To find the biaxial strain in the (001) plane that brings the in-plane stress of GaIn3N4 (Pm) to -4.70 GPa (within 0.50 GPa), I ran a series of PBEsol calculations in VASP. My runs are limited to -2, -1, +1 and +2 %, with nothing in between.

At +1 % the first calculation gives 2.37 GPa. At this point the value is too high. Since more stretching needs more tensile stress, I moved to -2 %, which gave -5.01 GPa. This is close enough to -4.70 GPa, so no further runs were needed. An interpolation between the runs puts the exact value of -4.70 GPa at about -1.87 %.